Adjustment of the pressure to reach a chosen volume per atom for HfTi3Si4 (Pmmm)

The aim here is to find the pressure at which HfTi3Si4 (Pmmm) has a volume per atom of 14.29 Å³, within 0.03 Å³, using LDA calculations in SIESTA. No intermediate settings are available, as runs are limited to 0, 2.5, 5 and 7.5 GPa.

We start at 0 GPa, which gives 14.52 Å³. Because pressure lowers the volume per atom and the current value is too high, the workflow selects 2.5 GPa as the next setting. It returns 14.28 Å³. The result is close enough to 14.29 Å³, and the search stops here after two runs. An interpolation between the runs puts the exact target of 14.29 Å³ at roughly 2.40 GPa.